# The share of Sb replaced by P at which InSb (zinc blende) reaches a chosen longitudinal speed of sound

The task is to find the share of Sb replaced by P at which the longitudinal speed of sound of InSb (zinc blende) reaches 3.444 km/s, within 0.060 km/s. We answer it with MACE-MPA-0+D3(BJ) calculations in MACE 0.3.16. Here the available settings are 0, 25, 50, 75 and 100 %, and results exist for no others.

We begin at 100 % and obtain 4.854 km/s. We started at one end of the available settings, and the value there is too high. Only the settings on the opposite side can help, so the next run uses 50 % and yields 3.852 km/s.

The linear estimate from the last two runs is about 30 %, so the next run is at the nearest available setting, 25 %. It gives 3.606 km/s. Drawing a straight line through the last two results, we expect the target near 9 %. We therefore run at 0 %, the closest available setting, and obtain 3.454 km/s. That is close enough to the target, and the search is complete after four runs.